**Selecting among crystals of space group P-4m2 a crystal with a chosen band gap**

We wish to identify which of 9 crystals of space group P-4m2 comes within 0.100 eV of a band gap of 0.862 eV. Each candidate is calculated separately in FLEUR MaX-R8.1 with PBE. These calculations start from crystal structures that had been relaxed with PBEsol. For every candidate the mean atomic mass is already known, as listed in the following table.

```
candidate   mean atomic mass (u)
Ga2BiAs                      106
ZrTaC2                        74
ScTaO4                        48
Ni3Cu3Sb2                     76
AlFeNi3Pd3                    72
KTiCuN2                       36
CsTiCuN2                      54
GaAlN2                        31
Hg4Te3Se                     158
```

Among crystals of space group P-4m2, a higher mean atomic mass has mostly gone together with a smaller band gap in earlier results. This helps us decide which candidate to try next. We begin with Ni3Cu3Sb2. Its band gap comes out as 0.000 eV. This is too low, so we next choose a crystal with a lower mean atomic mass: ScTaO4, whose mean atomic mass is 48 u. It gives 2.640 eV. If we draw a straight line through the last two results, we expect the target near a mean atomic mass of 67 u. The closest remaining crystal is AlFeNi3Pd3 (72 u), which yields 0.000 eV. We are below the target, so we look for a lower mean atomic mass. The choice falls on CsTiCuN2, with 54 u, which gives 0.501 eV. At this point the search has no crystal to propose. With 0.862 eV as the goal, the results so far and the rule we followed indicate a mean atomic mass between 48 u and 54 u for the wanted crystal. None of the remaining candidates has a value in that range. For reference, the closest result was that of CsTiCuN2, at 0.501 eV.